# A screen of films that contain cadmium by surface energy

Which of 11 films that contain cadmium has a surface energy of 0.59 J/m², within 0.02 J/m²? The surface energy is calculated with MACE-MPA-0 in MACE, one candidate at a time.

For each candidate, the mean nearest-neighbour distance is already known from previous calculations:

| candidate | crystal structure | film | mean nearest-neighbour distance (Å) |
|---|---|---|---|
| ZnCd2SeS2(100) | I-4m2 | 6.1 Å | 2.4615 |
| CdTe(10-10) | wurtzite | 16.2 Å | 2.8382 |
| ZnCd4Te5(100) | Imm2 | 4.6 Å | 2.7252 |
| Zn3CdHg2Se6(010) | Cm | 19.0 Å | 2.5253 |
| Cd5Se2S3(11-20) | R3m | 8.5 Å | 2.5511 |
| Zn2CdHg3Se3S3(10-10) | P31m | 6.2 Å | 2.4375 |
| Cd2As2O7(110) | C2/m | 10.9 Å | 1.8191 |
| Zn3Cd2Te3Se2(11-20) | R3m | 4.4 Å | 2.5555 |
| MgZnCdO3(010) | Cm | 10.0 Å | 1.9906 |
| CdO(11-20) | wurtzite | 3.6 Å | 2.1372 |
| ZnCd2TeSe2(11-20) | P3m1 | 4.4 Å | 2.5502 |

Within films that contain cadmium, the surface energy has mostly been lower where the mean nearest-neighbour distance is larger, according to earlier results. This rule, limited to films that contain cadmium, steers the choice of candidates.

1. The first calculation, for ZnCd2TeSe2(11-20), gives a surface energy of 0.20 J/m².
2. Because this is too low, we try MgZnCdO3(010), which has a smaller mean nearest-neighbour distance (1.9906 Å), and obtain 0.92 J/m².
3. A linear estimate through the last two results gives a mean nearest-neighbour distance of about 2.2471 Å. Next is CdO(11-20), with 2.1372 Å, the closest among the remaining candidates. The result is 0.58 J/m².

That is within the tolerance of the target, and this crystal is the one we wanted.